The biaxial strain in the (001) plane is varied until the density of Sc2Se3 (Pnma) lies within 0.01 g/cm³ of 5.07 g/cm³. The density is obtained with PBE0+SOC in the unnamed plane-wave code. Only the settings 0, +1.5, +3 and +4.5 % are available for calculation.

A first calculation at 0 % gives 5.15 g/cm³. The last result was too high. The relevant physical fact is that stretching a crystal usually lowers its density. Accordingly, +3 % was chosen next. This run gave 4.99 g/cm³. From a straight line through the last two results, the target lies at about +1.5 %. The next run is at +1.5 % and gives 5.07 g/cm³. The deviation from 5.07 g/cm³ is within the tolerance. In total, the search took three runs.